Which biaxial strain in the (010) plane gives ScGaO3 (Cm) a volume per atom of 11.53 Å³, within 0.02 Å³? We answer this with CHGNet 0.3.0 calculations in the chgnet package. The answer has to come from a fixed set of settings, because runs are possible only at -2.4, -1.6, -0.8 and 0 %.

A first calculation at 0 % gives 11.64 Å³. The value so far is too high. Since stretching a crystal usually gives it more volume, we move to −0.8 %, which gives 11.52 Å³. This result meets the target within the tolerance, and the search ends. Interpolating between the runs, we would reach exactly 11.53 Å³ at about −0.733 %.